Here the task is to find the strain along [11-20] under uniaxial stress that brings the minimum direct gap of ZnCd3Se4 (P3m1) to 0.709 eV, with a tolerance of 0.006 eV. The runs are done with PBEsol in SIESTA 5.4.2. Keep in mind that the only settings I am able to compute are 0, +1.5, +3 and +4.5 %.

To start, I take 0 % and get 0.755 eV. My first run used a setting at one end of the range, and the value came out too high. That leaves settings on one side only, so I try +1.5 % next, which gives 0.721 eV. Right direction, too small a step. Moving on to +3 %, I find 0.690 eV. The target 0.709 eV lies between the results for +1.5 % and +3 %, which are neighbouring settings, but neither is close enough. The nearer of the two is +1.5 %, with 0.721 eV. A straight line between them would reach the target at about +2.1 %.